Among 15 crystals of space group Cm, we look for one whose bulk modulus is 72.01 GPa, allowing 5.00 GPa. Each candidate's bulk modulus is calculated in turn using PET-OMAD-S in UPET. The following table gives the volume per atom of every candidate, as found in earlier calculations.

```
candidate      volume per atom (Å³)
Li2Ga2SeS3                   20.354
YSc2AlGaIn3N8                11.521
Ge3SnS4                      20.671
ScNbSiGeTe8                  27.241
SiGe                         21.233
Ba3Pd6SbAs2P3                21.193
Al3In2Sb2P3                  25.590
Nb2AsP                       16.387
Mg2Cd2SeS3                   24.484
AlIn4As5                     27.075
Zn2Cd3HgTe6                  32.138
Al7Sb4As3                    26.267
Si3Ge6SnPb2                  25.468
Ga7As3P4                     21.168
B4AsP3                       12.067
```

Within crystals of space group Cm, those with a larger volume per atom have in earlier results mostly shown a lower bulk modulus, so the volume per atom serves as a guide when choosing among the candidates. The first candidate is B4AsP3, whose bulk modulus comes out at 152.90 GPa. The result is too high, so we pick SiGe, which has a larger volume per atom of 21.233 Å³. Its calculation gives 75.82 GPa. We have therefore found the crystal in question and can stop here.